Question: at which biaxial strain in the (001) plane does the volume per atom of ZrHfNbN3 (Imm2) reach 11.51 Å³, within 0.02 Å³? I answer it with rev-vdW-DF2 calculations in CP2K 2026.2. The settings available to me are -0.8, 0, +0.8 and +1.6 %, and no others.

First run at +1.6 %: 11.61 Å³.

Stretching a crystal usually gives it more volume. With the current value too high, that points me to +0.8 %, and the run there gives 11.50 Å³. This is close enough to 11.51 Å³, and the search ends.